The question here is which of 13 crystals of space group P4mm has a formation energy of -2.0806 eV/atom, within 0.1000 eV/atom. We calculate the formation energy for one candidate at a time with MACE-MPA-0 in MACE. Here is the mean nearest-neighbour distance of each candidate, taken from earlier calculations.

| candidate | mean nearest-neighbour distance (Å) |
|---|---|
| ZrPbSe3 | 2.6518 |
| Al2CoNi3 | 2.4568 |
| Co3NiPtRu5 | 2.5822 |
| Nb3Mo3C4 | 2.1226 |
| ZrSnPb2O6 | 2.1570 |
| Na2TaNbO6 | 2.0642 |
| ZnCo3Au3Pd | 2.6933 |
| Mg2HfTiO6 | 1.9302 |
| NiPtSi2 | 2.3783 |
| MnCo2Pd | 2.5240 |
| Ta3NbO10 | 1.9168 |
| Nb4PBr | 2.7096 |
| KSc2TaO6 | 2.0818 |

Earlier results for crystals of space group P4mm show that those with a larger mean nearest-neighbour distance mostly have a higher formation energy. We use that to pick the next candidate. Starting with Ta3NbO10, we get -2.8362 eV/atom. The result is below the target, so we move to a larger mean nearest-neighbour distance and try KSc2TaO6, at 2.0818 Å. It gives -3.0114 eV/atom. The result for KSc2TaO6 moved away from the target, against the rule of thumb, so the mean nearest-neighbour distance is not all that counts here. We carry on with the search. To bring the value up, we choose a crystal with a larger mean nearest-neighbour distance, namely NiPtSi2 (2.3783 Å). The result is -0.4924 eV/atom. Drawing a straight line through the last two points, the target should be near a mean nearest-neighbour distance of 2.1914 Å. We take ZrSnPb2O6 (2.1570 Å), the nearest one left, and get -2.0576 eV/atom. This is close enough to the target of -2.0806 eV/atom, so the search ends with this crystal after four runs.